From a set of 10 crystals of three elements, a crystal with an effective hole mass of 0.749 mₑ, within 0.090 mₑ, is to be found. For this, PW91 calculations in GPAW are carried out on one candidate after another. Structural relaxation had been performed separately, with PBEsol, before the values reported here were computed.

For each candidate, the minimum direct gap has already been calculated. The values are as follows.

\begin{tabular}{lr}
\hline
candidate & minimum direct gap (eV) \\
\hline
LiYTe2 (R-3m) & 2.0 \\
AlInO3 (R-3c) & 2.2 \\
Al2AsP (R3m) & 2.2 \\
MgSn3O4 (Pm) & 1.2 \\
GaB2P3 (I-4m2) & 0.6 \\
CaCO3 (R-3c) & 5.2 \\
Hf2SnO6 (P-3m1) & 3.2 \\
Si3GeO8 (C2) & 4.9 \\
Li2HCl (R-3m) & 4.1 \\
Cd4SeS3 (P-43m) & 0.9 \\
\hline
\end{tabular}

In earlier results for crystals of three elements, the effective hole masses and minimum direct gaps mostly rise together: a larger minimum direct gap goes with a larger effective hole mass. The search draws on this.

The first crystal taken up is Al2AsP, and its effective hole mass is found to be 0.283 mₑ. To bring the result up, a candidate with a larger minimum direct gap is needed. The next calculation is for Li2HCl, with a minimum direct gap of 4.1 eV, and gives 0.785 mₑ. The result matches the target of 0.749 mₑ within the tolerance, so this crystal is the one sought, found after two runs.